I search 10 crystals that contain phosphorus for an elastic constant C33 of 127.63 GPa, allowing 3.00 GPa. One candidate at a time, I compute the elastic constant C33 with MACE-MPA-0+D3(BJ) in MACE.

Here is the volume per atom of each candidate as known from earlier calculations.

\begin{tabular}{lrr}
\hline
candidate & structure & volume per atom (Å³) \\
\hline
Al2PN & P-6m2 & 15.68 \\
AlInP2 & P-4m2 & 22.89 \\
In2SbP & P-4m2 & 30.10 \\
In5Sb2AsP2 & R3m & 29.81 \\
Ga5SbAs2P2 & R3m & 22.80 \\
BiPTe2 & P3m1 & 28.23 \\
B6PN5 & P-6m2 & 9.76 \\
CuSbPBr & P3m1 & 21.08 \\
BaYbPI & R3m & 33.23 \\
In4As2PN & I-4 & 23.75 \\
\hline
\end{tabular}

Earlier results for crystals that contain phosphorus show that those with a larger volume per atom mostly have a lower elastic constant C33. I use this to choose the next candidate. I begin with Ga5SbAs2P2 and get an elastic constant C33 of 140.95 GPa. To bring the value down I need a larger volume per atom, so I calculate In4As2PN (23.75 Å³) and find 98.44 GPa. The result is below the target. Next I try AlInP2, whose volume per atom is smaller (22.89 Å³), and obtain 125.86 GPa. This crystal meets the requirement, and the search ends.